# Selecting among crystals that contain carbon by their formation energies

Among 12 crystals that contain carbon, I look for a formation energy of 0.46 eV/atom within 0.06 eV/atom. Each candidate is calculated in turn with PBEsol in VASP.

The table gives the volume per atom of every candidate, as obtained in earlier calculations.

\begin{tabular}{lr}
\hline
candidate & volume per atom (Å³) \\
\hline
Ta2Nb4C3 (C2/m) & 13.74 \\
Si2GeC3 (P3m1) & 10.85 \\
ScZrBC2 (Cmcm) & 11.60 \\
Al3Ga5C6 (Pm) & 11.93 \\
VMoSiC (P3m1) & 11.70 \\
Ta2WCN2 (P3m1) & 10.58 \\
NbSnC2 (P-4m2) & 15.13 \\
Mo3C (Pnma) & 12.59 \\
HfTiCN (R3m) & 10.74 \\
Al2W2BC (Amm2) & 11.35 \\
CaGeCS (Pmm2) & 19.34 \\
W4C3 (R-3m) & 11.16 \\
\hline
\end{tabular}

Among crystals that contain carbon, a larger volume per atom has mostly gone with a higher formation energy in earlier results, and I rely on this to choose among the candidates.

A first calculation for ScZrBC2 yields −0.68 eV/atom.

Since the value is too low, the next candidate should have a larger volume per atom. I take NbSnC2 (15.13 Å³), which yields 0.59 eV/atom.

Drawing a straight line through the two most recent results, I place the target at a volume per atom of about 14.77 Å³. Among those left, Ta2Nb4C3 (13.74 Å³) lies nearest and gives −0.59 eV/atom.

I conclude the search after three runs without finding the wanted crystal. The search rule, together with the computed values, places the required volume per atom between 13.74 Å³ and 15.13 Å³, and none of the candidates not yet tried lies there. Of all results, the value for NbSnC2, 0.59 eV/atom, came closest.